Setting the mean nearest-neighbour distance of NaMnO2 (P-1) through the choice of biaxial strain in the (001) plane

Task: find the biaxial strain in the (001) plane at which NaMnO2 (P-1) has a mean nearest-neighbour distance of 2.0072 Å ± 0.0008 Å, using PBEsol in VASP. Calculations are limited to the settings -3, -2, -1 and 0 %.

The run at −2 % comes first and returns 2.0020 Å.

So far the result is too low, and stretching a crystal usually moves its atoms apart. The search therefore moves to −1 % and obtains 2.0073 Å.

That meets the target 2.0072 Å within the tolerance. Search complete after two runs.

Exactly 2.0072 Å would require about −1.02 %, by interpolation between the runs.